Which biaxial strain in the (001) plane gives CdAuPdPt (P2/m) the Fermi velocity we want?

At which biaxial strain in the (001) plane does the Fermi velocity of CdAuPdPt (P2/m) reach 5.61 ×10⁵ m/s, to within 0.02 ×10⁵ m/s? Calculations with PBEsol in GPAW 26.7.0 can answer that. Not every setting is open to calculation. Runs can be carried out at -1.5, 0, +1.5 and +3 % only.

The first run, at −1.5 %, gives 6.07 ×10⁵ m/s.
With the first run at a limit of the range and its value too high, the remaining candidates all lie on one side. Trying +1.5 % next gives 5.71 ×10⁵ m/s.
A linear estimate puts the target at about +2.3 %. With +3 % as the closest available setting, the calculation returns 5.60 ×10⁵ m/s.
At +3 %, with 5.60 ×10⁵ m/s, the target of 5.61 ×10⁵ m/s is reached within the tolerance.